## The pressure required for a prescribed volume per atom in WMoP2I2 (Pmc2_1)

At which pressure does WMoP2I2 (Pmc2_1) attain a volume per atom of 20.544 Å³ within 0.080 Å³? I address this question with rev-vdW-DF2 in VASP. Calculations were feasible at 0, 1, 2 and 4 GPa and at no other setting.

My first run, at 0 GPa, gives 22.138 Å³. At this point my result was too high. It is known that pressure lowers the volume per atom, so the next setting I chose was 1 GPa, and it yielded 21.610 Å³.

Moving on in the same direction to 2 GPa, since the last step fell short, I find 21.199 Å³. From a linear estimate based on the last two runs, I expect the target near 3.6 GPa. I run the closest available setting, 4 GPa, and obtain 20.569 Å³. This matches the target of 20.544 Å³ within the tolerance, so I stopped the search after four runs.